On the choice of biaxial strain in the (001) plane that gives ZnCr2O4 (spinel) a desired strain normal to the plane

For ZnCr2O4 (spinel), the aim is to find the biaxial strain in the (001) plane at which the strain normal to the plane comes to 1.254 % within 0.300 %. Calculations with PBEsol, carried out in the unnamed code, settle the matter. At our disposal are runs at the settings -2.4, -1.2, +1.2 and +2.4 % and at no others, and it is within this set that the answer has to be found.

The first run, at -2.4 %, gives 2.663 %. It is known that a crystal that is stretched in a plane usually gets thinner across it. With the current value too high, this fixes the side on which the search must continue, and the run with +1.2 % returned -1.355 %. Taking the last two results as lying on a straight line gives an estimate of about -1.1 % for the target. The closest setting available is -1.2 %, where the calculation gives 1.345 %. That is close enough to 1.254 %, so no further run is needed.